For Cr2AgTe4 (spinel), a mean nearest-neighbour distance of 2.7275 Å is targeted, with a tolerance of 0.0005 Å. The biaxial strain in the (001) plane is varied, and each setting is calculated with PET-OMat-S in UPET 0.3.1. The search is restricted to -1, -0.5, 0, +0.5 and +1 %, since runs are possible at these settings alone.

Starting at +0.5 %, the calculation returns 2.7373 Å. It is known that stretching a crystal usually moves its atoms apart. With the current value too high, this fixes the side on which the next setting lies. The run at 0 % gave 2.7366 Å. The target has not yet been reached in this direction. Continuing to -1 % gives 2.7274 Å. The result meets the target of 2.7275 Å within the tolerance. No further run is needed, and the search ends after three runs.